We want the biaxial strain in the (0001) plane at which MnGeO3 (R3c) has a volume per atom of 10.103 Å³, give or take 0.020 Å³. To find it we run PBE calculations with GPAW. We're limited here, because the only settings available for a run are -3.6, -2.4, -1.2 and 0 %.

Beginning at 0 %, the result is 10.383 Å³. What we have so far is too high. Physics helps here: stretching a crystal usually gives it more volume. Following that, the next setting is -1.2 %, and it gives 10.240 Å³.

A straight line through the last two runs reaches the target at about -2.3 %. The nearest setting we can use is -2.4 %, and it gives 10.104 Å³. That is close enough, and with three runs made the search is finished.